## The elastic constant C33 of crystals that contain aluminium: a search for a target value

The task is to find a crystal with an elastic constant C33 of 68.92 GPa among 14 crystals that contain aluminium. A result within 10.00 GPa counts. We run rev-vdW-DF2 in VASP, one candidate at a time. The table below lists the formation energy for each candidate. These values come from earlier calculations.

| candidate | formation energy (eV/atom) |
|---|---|
| AlBAsN (R3m) | -0.636 |
| AlN (P-6m2) | -1.120 |
| Al2CdSnO6 (P-3m1) | -2.204 |
| AlInTe2 (P-6m2) | -0.318 |
| KNaAl2Te4 (I422) | -0.742 |
| Mg2Al2Te2S3 (P-3m1) | -1.084 |
| Al2TeSe (P3m1) | -0.526 |
| AlBCO (P3m1) | -1.225 |
| Al2SeS (R3m) | -0.864 |
| Al2TeSe (P6_3mc) | -0.526 |
| AlN (wurtzite) | -1.597 |
| AlSiSe (R-3m) | -0.510 |
| Al2TeSe (R3m) | -0.526 |
| AlP (P-6m2) | -0.186 |

For crystals that contain aluminium, past results show a trend. When the formation energy is higher, the elastic constant C33 is mostly lower. We let this guide the search.

Our first calculation is for Al2TeSe (R3m). It gives 30.70 GPa. Since the value is too low, a crystal with a lower formation energy is chosen next. This is KNaAl2Te4, with -0.742 eV/atom, and it gives 69.70 GPa. This crystal is the one we were looking for.